# Searching among crystals that contain tungsten for a wanted maximum zone-centre phonon frequency without LO shift

Our goal is a maximum zone-centre phonon frequency without LO shift of 236.59 cm⁻¹, within 4.00 cm⁻¹, and the candidates are 9 crystals that contain tungsten. Each is calculated separately with PBEsol using GPAW 26.7.0.

The following table gives the known mean atomic mass of each candidate.

```
candidate	structure	mean atomic mass (u)
WGe	WC type	128
TaRuWMo	F-43m	140
CoWSi	half-Heusler	90
WN	wurtzite	99
TaW2Mo	Pmmm	161
Ti2WGe6	C222	79
WMo	Cmmm	140
NbWMo2	Cmmm	117
PtWMo2	P4/mmm	143
```

Since earlier results for crystals that contain tungsten show that a higher mean atomic mass mostly goes with a lower maximum zone-centre phonon frequency without LO shift, the mean atomic mass of each candidate serves as a guide in choosing which one to try.

We start with WMo, for which the calculation gives 251.54 cm⁻¹. Being above the target, the result points toward a higher mean atomic mass, so we calculate PtWMo2 (143 u) and find 234.39 cm⁻¹. This is within the tolerance around the target of 236.59 cm⁻¹, so the crystal sought has been found.